The formation energy of crystals of three elements: finding a suitable crystal

Our task is to find, among 13 crystals of three elements, a crystal whose formation energy equals -3.8169 eV/atom within 0.1000 eV/atom. Calculations with r2SCAN in VASP 6.6.1 are carried out for one candidate at a time.

We begin from the values of mean nearest-neighbour distance found in earlier calculations, which are given for each candidate in the table.

| candidate | structure | mean nearest-neighbour distance (Å) |
|---|---|---|
| SrCaCd2 | Heusler | 3.4052 |
| ScTlS2 | P6_3/mmc | 2.7525 |
| Ni3Cu3Sn2 | Pmm2 | 2.5820 |
| Au3PdSn | P3m1 | 2.7351 |
| ZrNbN2 | P4/nmm | 2.1957 |
| BaGa3Sn2 | P-3m1 | 2.9487 |
| Ta3Nb3C4 | P3m1 | 2.1782 |
| Zn4SeS3 | Pmm2 | 2.3468 |
| ScRhS | half-Heusler | 2.5568 |
| NaScF4 | R-3m | 2.1269 |
| Ga7Sb3P4 | R3m | 2.4293 |
| HfNb3O8 | R-3m | 2.1294 |
| Al2AsP | P-4m2 | 2.3997 |

Among crystals of three elements, a larger mean nearest-neighbour distance has mostly gone together with a higher formation energy in earlier results. We use this tendency to choose among the candidates.

The search starts at SrCaCd2, whose calculated formation energy is -0.3510 eV/atom.

The value lies above the target, which points to a crystal with a smaller mean nearest-neighbour distance. For ZrNbN2, with 2.1957 Å, the result is -1.5678 eV/atom.

As the result is too high, we proceed to NaScF4, whose mean nearest-neighbour distance of 2.1269 Å is smaller. The calculation gives -3.8380 eV/atom.

This crystal is therefore the one sought, and the search ends here.